Using LDA in VASP 6.6.1, we calculated the density of states near the Fermi level of one candidate at a time, looking among 8 films that contain zirconium for a value of 0.54 states/eV per atom within 0.01 states/eV per atom.

The mean nearest-neighbour distance of each candidate was already known from earlier calculations and is listed below.

| candidate | crystal structure | film | mean nearest-neighbour distance (Å) |
|---|---|---|---|
| Zr2HfN3(10-10) | P-3m1 | 5.5 Å | 2.06 |
| ZrPtSi2(100) | Pmn2_1 | 6.1 Å | 2.53 |
| ZrB2(11-20) | – | 9 Å, Zr at the surface | 1.99 |
| ZrMoCN(11-20) | P3m1 | 6.0 Å | 2.06 |
| ZrHfRu2(110) | – | 9 Å, Zr at the surface | 2.70 |
| Zr6CN5(100) | C2/m | 9.7 Å | 2.20 |
| ZrMo2N3(10-10) | P6_322 | 4.3 Å | 2.05 |
| ZrTiAg(001) | – | 12 Å, Zr at the surface | 2.81 |

For films that contain zirconium, earlier results indicated that a larger mean nearest-neighbour distance mostly went with a higher density of states near the Fermi level. We used this to choose among the candidates.

For the first candidate, ZrB2(11-20), the calculation gave 0.45 states/eV per atom. Since the value was below the target, the search moved to a larger mean nearest-neighbour distance with Zr2HfN3(10-10), at 2.06 Å, which gave 0.54 states/eV per atom. For Zr2HfN3(10-10), the calculation gave 0.54 states/eV per atom, which met the target of 0.54 states/eV per atom.